Search over shear strain between [100] and [001] for a chosen Fermi velocity of NbSi2 (I4/mmm)

The Fermi velocity of NbSi2 (I4/mmm) depends on the shear strain between [100] and [001], and vdW-DF-cx runs in SIESTA are used to find where it reaches 6.64 ×10⁵ m/s, within 0.02 ×10⁵ m/s. Calculations can be performed at 0, +2.25, +4.5 and +6.75 % only.

At 0 %, the first run yields 6.76 ×10⁵ m/s. With the first run at an end of the range and its value too high, only one direction is left to explore. The workflow continues with +2.25 %: 6.72 ×10⁵ m/s. The linear estimate from the last two runs is about +6.8 %. The run at +6.75 %, the closest available setting, gives 6.45 ×10⁵ m/s. Drawing a straight line through the last two results puts the target near +3.6 %. The next run uses +4.5 % and gives 6.63 ×10⁵ m/s. That lies within the tolerance, which ends the search.

Each run mentioned so far is listed below, ordered by the time it was made.

| strain (%) | mean Fermi velocity (×10⁵ m/s) |
|---|---|
| 0 | 6.76 |
| 2.25 | 6.72 |
| 6.75 | 6.45 |
| 4.5 | 6.63 |